## Searching crystals that contain magnesium for a target formation energy

r2SCAN calculations in VASP, one candidate at a time, are used to find which of 13 crystals that contain magnesium has a formation energy of −1.3304 eV/atom to within 0.0900 eV/atom.

The table lists the mean nearest-neighbour distance of each candidate, taken from earlier calculations.

```json
[
  {"candidate": "Mg3Zn2CdSe6 (P3m1)", "mean nearest-neighbour distance (Å)": 2.519},
  {"candidate": "Mg3Zn3Se5O (R32)", "mean nearest-neighbour distance (Å)": 2.344},
  {"candidate": "MgCd3Cu8 (P-4m2)", "mean nearest-neighbour distance (Å)": 2.605},
  {"candidate": "Mg2BiSb3O12 (Cmm2)", "mean nearest-neighbour distance (Å)": 1.998},
  {"candidate": "Mg6ZnO7 (I4/mmm)", "mean nearest-neighbour distance (Å)": 2.095},
  {"candidate": "Mg2GaAgSe4 (Pmn2_1)", "mean nearest-neighbour distance (Å)": 2.479},
  {"candidate": "Mg5CdO6 (P4/mmm)", "mean nearest-neighbour distance (Å)": 2.078},
  {"candidate": "MgZnO2 (P-4m2)", "mean nearest-neighbour distance (Å)": 1.967},
  {"candidate": "MgCdSeS (P3m1)", "mean nearest-neighbour distance (Å)": 2.531},
  {"candidate": "MgSnN2 (R3m)", "mean nearest-neighbour distance (Å)": 2.047},
  {"candidate": "Mg3Zn3Cd2Se8 (Cmm2)", "mean nearest-neighbour distance (Å)": 2.521},
  {"candidate": "Mg2InAgSe4 (I-42m)", "mean nearest-neighbour distance (Å)": 2.588},
  {"candidate": "Mg3ZnO4 (R-3m)", "mean nearest-neighbour distance (Å)": 2.100}
]
```

In earlier results for crystals that contain magnesium, mean nearest-neighbour distance and formation energy mostly rise together: a larger mean nearest-neighbour distance goes with a higher formation energy. The next candidate is chosen on that basis.

First candidate: MgCd3Cu8, formation energy −0.0359 eV/atom. Too high. Mg3Zn3Se5O, whose mean nearest-neighbour distance is 2.344 Å, is smaller in mean nearest-neighbour distance and gives −1.0967 eV/atom. The result is too high. Moving to a smaller mean nearest-neighbour distance, Mg3ZnO4 at 2.100 Å gives −2.6697 eV/atom. The search ended without a match. Based on the results so far and the search rule, the wanted crystal should have a mean nearest-neighbour distance between 2.100 Å and 2.344 Å, but none of the untried candidates falls in that range. The closest result was that of Mg3Zn3Se5O, at −1.0967 eV/atom.